The aim here is to find the pressure at which LaScAl2O6 (P4/mmm) attains a volume per atom of 9.488 Å³, to within 0.070 Å³. The answer comes from calculations with PET-MAD-S 1.6, run in UPET. Within this study, a crystal can be computed at 0, 5, 10 and 20 GPa only.

An initial run is made at 20 GPa, and it gives 9.348 Å³. It is well established that pressure lowers the volume per atom. As the current result was too low, the setting 5 GPa was the sensible next choice, and it returned 9.919 Å³. With the target enclosed by the runs at 5 GPa and 20 GPa, the search continues at 10 GPa and obtains 9.710 Å³. The target of 9.488 Å³ lies between the results for 10 GPa and 20 GPa, two settings that sit next to each other, and both fall outside the tolerance. The better of them is 20 GPa, with 9.348 Å³. Were a setting between them available, linear interpolation indicates it would lie near 16.1 GPa.